Finding the share of Ru replaced by As that sets the lattice parameter a of AlRu (CsCl type)

The question is at which share of Ru replaced by As the lattice parameter a of AlRu (CsCl type) reaches 3.028 Å, within 0.001 Å. Calculations with PET-OMat-S in UPET 0.3.1 answer it. Runs are available only at 0, 3.7, 6.25 and 12.5 %.

The first setting is 6.25 %. It gives 3.014 Å. This is too low. One run does not show which way to go, so a second run is made at 12.5 %. It gives 3.028 Å. The search finished after two runs. The last result is within the tolerance.